**Search for a prescribed formation energy among crystals that contain gallium**

PBEsol calculations in the unnamed plane-wave code, one candidate at a time, are used to find which of 13 crystals that contain gallium reaches a formation energy of -1.1682 eV/atom within 0.0800 eV/atom. The table gives the known mean atomic mass of every candidate.

\begin{tabular}{lrr}
\hline
candidate & structure & mean atomic mass (u) \\
\hline
Sc3Al3Ga5BN12 & P31m & 31 \\
Al2Ga2SbN3 & Amm2 & 45 \\
YSc2Ga2N5 & R-3m & 39 \\
Ga2Te5 & I4/m & 111 \\
GaInN2 & P4/mmm & 53 \\
GaPO4 & C222\_1 & 27 \\
Al4GaIn5Sb8As2 & C2 & 94 \\
AlGa3As2P2 & Cm & 56 \\
YGaO3 & P6\_3cm & 41 \\
AlGaInAs3 & Cm & 73 \\
AlGaAg2As2I2 & C2 & 90 \\
GaMo3 & Pm-3n & 89 \\
Hf2GaC & P6\_3/mmc & 110 \\
\hline
\end{tabular}

Among crystals that contain gallium, a higher mean atomic mass has mostly gone with a higher formation energy in earlier results, and this guides the search.

For GaPO4, the first candidate, the formation energy is -2.1744 eV/atom. This is too low, so a crystal with a higher mean atomic mass follows: GaInN2 (53 u), giving 0.1223 eV/atom. Joining the last two results by a straight line gives a mean atomic mass of about 38 u for the target. YSc2Ga2N5, with 39 u, is nearest and gives -1.1869 eV/atom. This crystal fulfils the requirement, and the search is complete after three runs.